We ask at which pressure the lattice parameter a of Fe2Co2N (P4/mmm) reaches 3.7520 Å, within 0.0040 Å. SevenNet-l3i5 calculations in SevenNet answer this. Calculations are available only at 0, 2.5, 5, 7.5 and 10 GPa.

A first run at 7.5 GPa yields 3.6699 Å. The value so far is too low. Since pressure usually shortens the lattice parameters, the next run uses 5 GPa. It gives 3.6787 Å. The value moved the right way but not far enough. Going on to 2.5 GPa gives 3.6954 Å. This moves toward the target but falls short. At 0 GPa, further on, the result is 3.7523 Å. The result lies within the tolerance. The search ends after four runs.